The task is to find, among 8 crystals of three elements, one whose minimum direct gap is 0.38 eV to within 0.04 eV. Each candidate is calculated in turn with PBE+SOC in GPAW. These calculations start from structures that had already been relaxed with PBEsol.

The table below lists the candidates with their mean atomic mass, which is already known.

```
candidate,structure,mean atomic mass (u)
Ga3SbP2,I-4m2,65.48
Al3SbAs2,P3m1,58.76
MgSnSe2,R-3m,75.24
InAlSb2,R3m,96.33
CdSnP2,I-42d,73.27
SiSnC2,P-4m2,42.70
Al2InN3,P3m1,35.13
SrCd2As2,P-3m1,92.46
```

Since earlier results for crystals of three elements show the minimum direct gap mostly falling as the mean atomic mass rises, we choose candidates with this in mind.

Starting with SrCd2As2, we find a minimum direct gap of 0.17 eV. The value falls short, which points to a crystal with a lower mean atomic mass. For MgSnSe2 (mean atomic mass 75.24 u) the calculation yields 0.40 eV. This crystal meets the requirement, and we stop here after two runs.